# Locating the share of Zr replaced by Si that yields a desired mean nearest-neighbour distance for La4Zr3O12 (R-3)

This section locates the share of Zr replaced by Si at which the calculated mean nearest-neighbour distance of La4Zr3O12 (R-3) equals 1.91 Å, within 0.01 Å. All runs use r2SCAN in VASP. The accessible settings are restricted to 0, 33.3, 66.7 and 100 %.

We start at 66.7 % and obtain 1.96 Å. The value is too high. To learn which way to move, a second run at 100 % is made, giving 1.91 Å. This value falls inside the tolerance, which concludes the search.